To find out which biaxial strain in the (0001) plane brought the density of ScZnAlO4 (R3m) to 4.631 g/cm³ (within 0.010 g/cm³), I did a series of calculations in the unnamed code with r2SCAN. The set of settings open to calculation was -3.6, -2.4, -1.2 and 0 %, and nothing else.

The first run, at −1.2 %, gave 4.492 g/cm³.

Since stretching a crystal usually lowers its density and the current value was too low, the next run went to −3.6 %. That run gave 4.628 g/cm³. Since that was close enough to 4.631 g/cm³, no further runs were needed.